## Finding the biaxial strain in the (0001) plane that gives ScVC2 (R-3m) the wanted density

To find the biaxial strain in the (0001) plane that gives ScVC2 (R-3m) a density of 4.93 g/cm³ (within 0.01 g/cm³), I ran VASP with LDA at several settings. Keep in mind that the settings are limited to -0.75, 0, +0.75 and +1.5 %.

The first run, at 0 %, gave 4.98 g/cm³. The value is too high. From physics, stretching a crystal usually lowers its density. So the next run uses +1.5 %. The result is 4.89 g/cm³. A linear estimate from the last two runs puts the target near +0.83 %. I used +0.75 %, the closest setting available. The result was 4.93 g/cm³. This lies within the tolerance of the target. The search took three runs.